### Setting the minimum direct gap of Ga3AsP2 (P3m1) through the biaxial strain in the (0001) plane

At what biaxial strain in the (0001) plane does the minimum direct gap of Ga3AsP2 (P3m1) come to 1.135 eV, within 0.003 eV? The runs below, done with WC in GPAW, answer this. Keep in mind that we can run it at -2.25, -1.5, -0.75 and 0 %, and at no other setting.

I started at 0 %, which gave 1.055 eV.

The first run was at one end of the available settings, and its result came out too low. That leaves only the settings on one side, so the next run used −1.5 %, which gives 1.133 eV. This result is close enough to 1.135 eV, so no further runs are needed. The search took two runs in total.